The question is which pressure brings the density of PdTe (NiAs type) to 9.309 g/cm³, within 0.020 g/cm³. Calculations with PET-OMAD-S in UPET 0.3.1 answer it. The available settings are limited to 0, 1, 2 and 3 GPa.

The first run, at 0 GPa, gives 9.192 g/cm³.
The last result was too low. Given that pressure raises the density, 1 GPa is chosen next. It yields 9.276 g/cm³.
Not far enough yet. Continuing in the same direction to 2 GPa: 9.356 g/cm³.
No setting meets the tolerance. The target 9.309 g/cm³ lies between the results of the neighbouring settings 1 GPa and 2 GPa, but neither is close enough. The closest is 1 GPa, at 9.276 g/cm³. Linear interpolation between the two reaches the target at about 1.4 GPa.